## A search of crystals of four elements for a given effective electron mass

Among 12 crystals of four elements, one is to be found whose effective electron mass equals 0.224 mₑ within a tolerance of 0.030 mₑ. The candidates are calculated one after another, with PW91 in GPAW. Before the values were computed, the structures were relaxed with PBEsol.

The following values of the minimum direct gap are available from earlier calculations.

```
candidate          minimum direct gap (eV)
Li2TaPO6 (R3)                        3.912
Cd3PbTe2Se2 (Cm)                     1.264
Na2Mg2CS (P4mm)                      0.917
HfTi2SiO8 (Pmm2)                     2.065
AlGa2As2P (I-4m2)                    1.350
AlGaCu2O4 (P-3m1)                    2.163
ScInSi2O7 (C2)                       3.708
ScAl2GaN4 (P3m1)                     3.162
Si2GeSnO8 (Pmmm)                     2.155
AlGaInAs3 (Imm2)                     0.501
HfSi2GeO8 (I-4m2)                    1.553
Li2BiSbO6 (R3)                       1.984
```

The selection is guided by earlier results for crystals of four elements, in which a larger minimum direct gap mostly accompanies a larger effective electron mass.

The first candidate is HfSi2GeO8, and its effective electron mass is found to be 0.381 mₑ. As the result is too high, Cd3PbTe2Se2 is taken next, its minimum direct gap of 1.264 eV being smaller. The calculation gives 0.228 mₑ. The crystal sought has thus been found, after two runs.